Target maximum zone-centre phonon frequency without LO shift of WSeS (P-6m2) and the corresponding biaxial strain in the (0001) plane

Calculations with PBE+D3(BJ) in GPAW 26.7.0 were used to find the biaxial strain in the (0001) plane at which WSeS (P-6m2) attains a maximum zone-centre phonon frequency without LO shift of 439 cm⁻¹, within 1 cm⁻¹. The settings available for the runs are limited to -2.4, -1.6, -0.8 and 0 %.

The first run, at 0 %, gave 428 cm⁻¹. Since the first run, at the outermost setting, gave too low a value, only one direction was left open. Accordingly, -0.8 % was examined next, and 432 cm⁻¹ was obtained.

By a linear estimate, the target is reached at about -2.20 %. The run at the nearest setting, -2.4 %, yielded 440 cm⁻¹. As this falls within the tolerance, no further settings were examined.